At which thickness of a film with (11-20) faces does the mean nearest-neighbour distance of Ca4Sb2Se (P-6m2) equal 2.8857 Å, within 0.0020 Å? PBEsol calculations in VASP 6.6.1 are used to answer this. Runs are available at 5, 7.4, 9.9 and 12.4 Å and at no intermediate or further settings.

Starting at 5 Å, the calculated value is 2.8792 Å. The first run used a setting at one end of the available range, and the result was too low. Only settings on one side are therefore left, and 9.9 Å was run next. It gave 2.8940 Å.

The target falls between the values at 5 Å and 9.9 Å. The intermediate setting 7.4 Å gives 2.8871 Å. This is within the tolerance, so the search ends after three runs.